**AlIr (CsCl type): thickness of a film with (110) faces required for a target density of states near the Fermi level**

Aim: find the thickness of a film with (110) faces at which AlIr (CsCl type) has a density of states near the Fermi level of 0.75 states/eV per atom, within 0.02 states/eV per atom. Calculations with PBE in CP2K. Structures: relaxed with PBEsol before these calculations. Available settings for the runs: 4.2, 6.3, 8.5 and 10.6 Å. No other values can be run.

Starting at 6.3 Å, the result is 0.50 states/eV per atom.

Below target. To find the direction, a second run at 8.5 Å: 0.40 states/eV per atom.

Moving the other way, to 4.2 Å, gives 0.75 states/eV per atom.

The target was 0.75 states/eV per atom, and this result is within tolerance. Done.